This problem asks for the share of Mg replaced by Ca that brings the effective electron mass of Mg4OF6 (P4_2/nmc) to 0.502 mₑ, within 0.006 mₑ. Each run is an LDA calculation in CP2K 2026.2. A run may be performed at each of the settings 0, 50, 75 and 100 %, but at no other setting.

Starting at 0 %, the calculation gives 0.464 mₑ.
The first run, at the extreme setting, gave a value that was too low, which leaves only one direction open. The run at 75 % comes next and yields 0.539 mₑ.
A straight line through the last two runs reaches the target at about 38 %. The nearest available setting is 50 %, which gives 0.502 mₑ.
This is within the tolerance, and the search ends here.